In this exercise, the mean nearest-neighbour distance of 10 crystals that contain gallium is calculated one at a time with PBEsol in VASP until one comes within 0.020 Å of 2.629 Å. The mean atomic mass of each candidate is already known and is listed below:

| candidate | mean atomic mass (u) |
|---|---|
| Al3Ga2InP2N4 (Cm) | 38 |
| Al3GaP4 (Cm) | 34 |
| GaInP2 (Aem2) | 62 |
| AlGaB2O6 (R-3) | 21 |
| GdGa3B3 (R3m) | 57 |
| Al3Ga3As5P (Cm) | 58 |
| Al2GaInSe6 (P-6m2) | 71 |
| LaGa3Pt (I4mm) | 109 |
| AlGa2BAs4 (Pm) | 60 |
| Ga7SbAs2P4 (Cm) | 63 |

The choice is guided by earlier results for crystals that contain gallium, where a larger mean nearest-neighbour distance is mostly found together with a higher mean atomic mass. First, GaInP2 is calculated, giving 2.401 Å. Since the result is too low, we pick a crystal with a higher mean atomic mass, namely Al2GaInSe6 (71 u), and get 2.578 Å. That is too low, so the next candidate should have a higher mean atomic mass: LaGa3Pt, with 109 u. It gives 2.618 Å. The search among the candidates therefore ends with this crystal, whose result lies within the tolerance.